Goal: find the biaxial strain in the (001) plane at which the volume per atom of GaIn3P4 (P-4m2) equals 24.798 Å³ to within 0.040 Å³. Method: PBE calculations in VASP. The available settings are -1.6, -0.8, 0, +0.8 and +1.6 %. Values between them cannot be run.

The first run, at 0 %, gives 24.975 Å³.

At this point the result is too high. It is known that stretching a crystal usually gives it more volume. Applying this, the next setting is −1.6 %, and the run gives 24.564 Å³.

The linear estimate from the last two runs is about −0.69 %. At −0.8 %, the nearest available setting, the result is 24.772 Å³.

No further runs are needed, because this value is within the tolerance. In total, the search took three runs.